Which of the crystals of space group I-4m2 has the wanted shear modulus

Here we search 12 crystals of space group I-4m2 for a shear modulus of 77.68 GPa, allowing 3.00 GPa. The calculations use SevenNet-0 in SevenNet and treat one candidate at a time. The following table gives the mean nearest-neighbour distance for each candidate, as obtained in earlier calculations.

| candidate | mean nearest-neighbour distance (Å) |
|---|---|
| HfNiRuSi2 | 2.45 |
| La3Si2N3O4 | 2.11 |
| ZrPtRuSi2 | 2.49 |
| LiHfFeO4 | 2.06 |
| ZrHfGe2O8 | 1.83 |
| Hg3Se2S | 2.66 |
| YTaSiGeO8 | 1.79 |
| La2Ti3PdO10 | 2.01 |
| AlGa2P3 | 2.38 |
| ZrCoNiSi2 | 2.39 |
| Cd5TeSe2S2 | 2.65 |
| LuTaSiGeO8 | 1.78 |

Among crystals of space group I-4m2, a larger mean nearest-neighbour distance has mostly gone together with a lower shear modulus in earlier results. This helps us decide which candidate to try next.

For La2Ti3PdO10, the first crystal we calculate, the shear modulus is 49.96 GPa.

That lies below the target, so we look for a smaller mean nearest-neighbour distance. The choice is LuTaSiGeO8, whose mean nearest-neighbour distance is 1.78 Å, and the result is 78.53 GPa.

That matches the target of 77.68 GPa, so this is the crystal we wanted, and the search is complete after two runs.